# Tuning the minimum direct gap of HfGeO4 (P-4m2) by pressure

Calculations with PBE0@PBE in GPAW were used to locate the pressure at which the minimum direct gap of HfGeO4 (P-4m2) came to 3.126 eV, within 0.020 eV. The geometries were taken from an earlier relaxation with PBE. Only the settings 0, 4, 8 and 16 GPa were available for the calculations.

We started at 4 GPa and obtained 3.236 eV. With the value above the target and only one run available, the direction was unknown. A second run at 0 GPa gave 3.134 eV. This met the target of 3.126 eV within the tolerance, completing the search after two runs.